**Screening crystals of three elements for Young's modulus**

Which of 11 crystals of three elements has a Young's modulus of 549.52 GPa, within 20.00 GPa? Candidates are calculated one after another with PBEsol in VASP.

Known values of the volume per atom from earlier calculations are collected for all candidates here.

| candidate | volume per atom (Å³) |
|---|---|
| NbMoSi4 (Cmmm) | 13.86 |
| HfNbB4 (Pmmm) | 9.39 |
| Ga5InSb6 (P3m1) | 29.60 |
| Pb3SeS2 (Immm) | 26.61 |
| La3AlN (Pm-3m) | 25.39 |
| ZnCd2Se3 (I-4m2) | 26.18 |
| Sc3Au2Rh (P-3m1) | 18.08 |
| AlPO4 (I-4) | 15.77 |
| W3MoSi8 (Cmmm) | 13.36 |
| Y3AlC (Pm-3m) | 22.64 |
| YCo2B2 (I4/mmm) | 11.42 |

Among crystals of three elements, a larger volume per atom has mostly gone with a lower Young's modulus in earlier results, and the search uses this to choose.

1. Starting with Pb3SeS2 gives 80.07 GPa.
2. Since the result falls short of the target, YCo2B2 follows, its volume per atom being smaller at 11.42 Å³. The result is 276.96 GPa.
3. With the result too low, HfNbB4 is chosen for its smaller volume per atom of 9.39 Å³. It returns 562.30 GPa.

That value meets the target of 549.52 GPa, so this crystal is the one looked for.